Sought: the thickness of a film with (100) faces at which NaNO2 (Imm2) has an electron affinity of 3.15 eV, within 0.01 eV. Calculated with PBEsol in GPAW 26.7.0. Before these calculations, each structure was relaxed with r2SCAN. The settings open to calculation are 3.5, 5.3, 7.1 and 8.9 Å, and no others.

The search starts at 7.1 Å, with a result of 3.12 eV. The result lies below the target, and a single run gives no direction. The run at 8.9 Å gives 3.15 eV. The result is within the tolerance, and the search stops.